**Finding the pressure that gives GaCuCl4 (Cmmm) a target band gap**

At what pressure does GaCuCl4 (Cmmm) reach a band gap of 0.25 eV, to within 0.01 eV? To find out, we run PBEsol calculations in FLEUR at several settings. The set of settings that can be run is fixed to 0, 2, 4, 6 and 8 GPa.

Our first setting is 0 GPa, which gives 0.17 eV. With the first run at the end of the range already too low, every remaining candidate lies on one side. The workflow picks 2 GPa and obtains 0.25 eV. Since the value is within the tolerance, the workflow stops at this point.